Our goal is a crystal with a band gap of 5.37 eV, within 0.20 eV, among 10 crystals that contain hafnium. With SCAN in VASP 6.6.1, we calculate one candidate at a time until we find one. The structures entering these calculations come from an earlier relaxation with PBE.

The mean atomic mass of every candidate is known in advance and is given in the following table.

| candidate | structure | mean atomic mass (u) |
|---|---|---|
| CsYHf2O6 | P4/mmm | 67.5 |
| Hf3Fe8W | P3m1 | 97.2 |
| HfSiO4 | F-43m | 45.1 |
| HfTiO4 | P2_1 | 48.4 |
| Sr2ZrHfO6 | Pmna | 54.1 |
| HfIrRu2O8 | C2/m | 58.4 |
| HfNbO4 | R-3m | 55.9 |
| HfSiGeSe6 | P2 | 83.7 |
| Hf2Ti3N5 | R-3m | 57.1 |
| HfGeO4 | I4_1/a | 52.5 |

We can guide the search with a trend seen in earlier results for crystals that contain hafnium: where the mean atomic mass is higher, the band gap is mostly smaller.

The first candidate is HfSiGeSe6, and the calculation gives 0.93 eV.

Since we are below the target, the next candidate should have a lower mean atomic mass. We choose HfTiO4, whose mean atomic mass is 48.4 u, and get 2.86 eV.

That falls short of the target, so we move to HfSiO4, which has a lower mean atomic mass of 45.1 u. The calculation gives 5.28 eV.

The search among the crystals is complete, since this one meets the target of 5.37 eV.